## Choice of the biaxial strain in the (001) plane for a wanted density in TiNb2VS8 (Cm)

The biaxial strain in the (001) plane is sought at which the density of TiNb2VS8 (Cm) reaches 3.52 g/cm³, within 0.01 g/cm³. This is answered by calculations with PBEsol in the unnamed code. No settings other than 0, +1, +2 and +3 % can be used for the runs.

The first run is made at 0 %. It gives 3.62 g/cm³. +2 % is chosen next. The reason is that the current value is too high and stretching a crystal usually lowers its density. The run at +2 % gives 3.52 g/cm³. This is within the tolerance, and the search ends.